At what share of Te replaced by S is the longitudinal speed of sound of Cd4Te3Se (Amm2) equal to 3.724 km/s, within 0.040 km/s? PBEsol calculations in VASP give the answer. Runs are possible only at the following settings: 0, 33.3, 66.7 and 100 %.

First run: 0 %, result 3.295 km/s. Starting at the extreme setting left a value that is too low. Every remaining setting lies on one side. The next run uses 33.3 % and gives 3.426 km/s.

The direction holds, so the next run continues to 66.7 %. It gives 3.700 km/s. Close enough to the target. Search finished after three runs.